# Biaxial strain in the (001) plane needed for the target minimum direct gap of Si5GeN8 (Pm)

The task is to find the biaxial strain in the (001) plane giving Si5GeN8 (Pm) a minimum direct gap of 3.70 eV, to within 0.02 eV. Runs are done with PBE+D3 in SIESTA. Before these calculations, all structures had been relaxed with PBE. Only the settings 0, +1, +2 and +3 % are available for runs.

The first run, at 0 %, gives 4.14 eV.

Since the first run, at an extreme setting, came out too high, settings on only one side are left. Next: +2 %, giving 3.86 eV.

The last two runs, joined by a straight line, point to about +3.1 %. The nearest setting available is +3 %, which gives 3.69 eV.

That lies within tolerance of the target of 3.70 eV. The search ends after three runs.